### Search among crystals that contain molybdenum for a set elastic constant C33

There are 9 crystals that contain molybdenum. We need one with an elastic constant C33 of 346.36 GPa within 7.00 GPa. Each candidate is run separately with PBEsol in the unnamed plane-wave code.

From earlier calculations, the formation energy of every candidate is known. It is listed below.

```
candidate  structure  formation energy (eV/atom)
TiTaMo          I4mm                      -0.079
Ta2VMoC2        P3m1                      -0.499
Al3Mo4        P6/mmm                      -0.122
TaPtMo2     P4_2/mmc                      -0.218
HfMoSi4       P4/mmm                      -0.522
AlMo            R-3m                       0.002
Ta2Mo3          R-3m                      -0.172
TaMoN2           P-6                      -0.896
NbPtMo2       P4/mmm                      -0.167
```

The choice follows a trend seen in earlier results. For crystals that contain molybdenum, those with a higher formation energy mostly have a lower elastic constant C33.

First candidate: Ta2VMoC2. Its elastic constant C33 is 479.81 GPa. Too high. We choose Ta2Mo3, with a higher formation energy of -0.172 eV/atom. It gives 346.50 GPa. The target was 346.36 GPa. This crystal meets it, so the search stops.